Among 11 crystals that contain nitrogen, I searched for a density of 3.828 g/cm³ within 0.200 g/cm³, running SevenNet-0 in SevenNet 0.13.0 for one candidate at a time.

Candidates with their known mean atomic mass:

\begin{tabular}{lrr}
\hline
candidate & structure & mean atomic mass (u) \\
\hline
Ge3N4 & Fd-3m & 39.1 \\
ZrTi2N3 & I4/mmm & 38.2 \\
HfTa3Nb2N6 & Cm & 82.6 \\
ZrTiCrN3 & Imm2 & 38.9 \\
ZnIn6SiN8 & P3m1 & 55.9 \\
In3TlN4 & P3m1 & 75.6 \\
Zr3HfN4 & P4/mmm & 63.5 \\
HfTiCN & P4/mmm & 63.1 \\
AlBN2 & R3m & 16.5 \\
Mg3Si2Ge2SnN8 & P1 & 31.6 \\
Y2Sc6AlInN10 & Pm & 36.5 \\
\hline
\end{tabular}

Earlier results for crystals that contain nitrogen show that those with a higher mean atomic mass mostly have a higher density. That guides the choice here.

1. I started with Y2Sc6AlInN10. Result: 5.059 g/cm³.
2. The result is too high. Mg3Si2Ge2SnN8, whose mean atomic mass is 31.6 u and so lower, gives 4.285 g/cm³.
3. Too high, so next a crystal with a lower mean atomic mass: AlBN2 (16.5 u), which gives 3.324 g/cm³.

Result after three runs: no hit. Based on the values so far and the search rule, the crystal being sought should have a mean atomic mass between 16.5 u and 31.6 u, but none of the untried candidates falls in that range. Closest was Mg3Si2Ge2SnN8 at 4.285 g/cm³.